# A crystal with the chosen Young's modulus among crystals of space group I-4m2 that contain carbon

Goal: a Young's modulus of 393.32 GPa, within 10.00 GPa, among 13 crystals of space group I-4m2 that contain carbon. The Young's modulus comes from PET-OMat-S calculations in UPET, one candidate at a time.

Below, the candidates are listed with their mean nearest-neighbour distance, taken from earlier calculations.

| candidate | mean nearest-neighbour distance (Å) |
|---|---|
| TiSi2C3 | 1.93 |
| Si4SnC5 | 1.93 |
| Ge2Pb3C | 2.59 |
| Si2GeC3 | 1.91 |
| Si4GeC5 | 1.91 |
| VMnC | 1.93 |
| HfSi2C3 | 1.96 |
| Nb4CN2 | 2.19 |
| GePb3C2 | 2.43 |
| ZrSi2C3 | 1.96 |
| Si6GeC7 | 1.90 |
| TaSi2C3 | 1.94 |
| NbMnC | 2.03 |

Earlier results for crystals of space group I-4m2 that contain carbon show that those with a larger mean nearest-neighbour distance mostly have a lower Young's modulus. This guides the choice of the next candidate. Nb4CN2 is calculated first and gives 339.86 GPa. Too low, so I pick HfSi2C3, whose mean nearest-neighbour distance is smaller at 1.96 Å. Its result is 137.60 GPa. The result for HfSi2C3 moved away from the target, against the rule of thumb, so mean nearest-neighbour distance is not all that matters. The search continues. Since the value is too low, a smaller mean nearest-neighbour distance is needed. Si6GeC7 has 1.90 Å and gives 408.73 GPa. Too high, so I pick Si4SnC5, whose mean nearest-neighbour distance is larger at 1.93 Å. Its result is 357.13 GPa. The result is below the target. I turn to a crystal with a smaller mean nearest-neighbour distance, Si2GeC3 (1.91 Å), which gives 386.44 GPa. The search is complete after five runs, since this crystal is the one that was looked for.